### Screening crystals of three elements by maximum zone-centre phonon frequency without LO shift

I wanted to find, among 17 crystals of three elements, one with a maximum zone-centre phonon frequency without LO shift of 436.23 cm⁻¹ give or take 30.00 cm⁻¹. Each candidate was calculated in turn with PBEsol in VASP 6.6.1. From earlier calculations I already had the volume per atom of each candidate:

| candidate | structure | volume per atom (Å³) |
|---|---|---|
| Al8As5P3 | Amm2 | 22.0 |
| MnAu2Sn | Heusler | 17.9 |
| NiPt2Ru | P4/mmm | 13.5 |
| WMoO6 | Pmm2 | 13.9 |
| MnRu2Si | Heusler | 12.5 |
| AlCu2Pt | Heusler | 13.0 |
| Co2NiSn | P4/mmm | 12.4 |
| PbBrCl | P4/nmm | 28.5 |
| In5Sb3As2 | R3m | 32.0 |
| Zn3HgSe4 | P-4m2 | 23.9 |
| AlAsO4 | I-4 | 16.5 |
| Si3Ge3N8 | R3 | 10.4 |
| RbYO2 | R-3m | 16.7 |
| WMoO6 | P2_1/m | 13.9 |
| InAuSe2 | P3m1 | 27.5 |
| CuAsN2 | I-42d | 11.1 |
| KCu3O2 | R-3m | 16.3 |

Earlier results for crystals of three elements suggest that the maximum zone-centre phonon frequency without LO shift is mostly lower when the volume per atom is larger. That guided my choice.

First I calculated KCu3O2 and got 661.61 cm⁻¹.

With the value too high, the next candidate is Zn3HgSe4, with a larger volume per atom (23.9 Å³). It yields 229.37 cm⁻¹.

The straight line through the last two points hits the target around a volume per atom of 20.3 Å³. Al8As5P3 is closest among the rest, with 22.0 Å³, and gives 420.99 cm⁻¹.

This is the one, and the search ends here.